Zn8SeS7 (P3m1): the pressure needed for a target mean nearest-neighbour distance

Target: a mean nearest-neighbour distance of 2.322 Å, within 0.007 Å, for Zn8SeS7 (P3m1). Setting varied: pressure. Method: MACE-MPA-0 in MACE. No setting other than 0, 5, 10, 15 and 20 GPa can be run.

The first run, at 0 GPa, gives 2.365 Å.

The current value is too high, and pressure usually brings the atoms closer together. This points to 5 GPa as the next setting. It gives 2.317 Å.

The value falls within the tolerance, and no further runs are needed.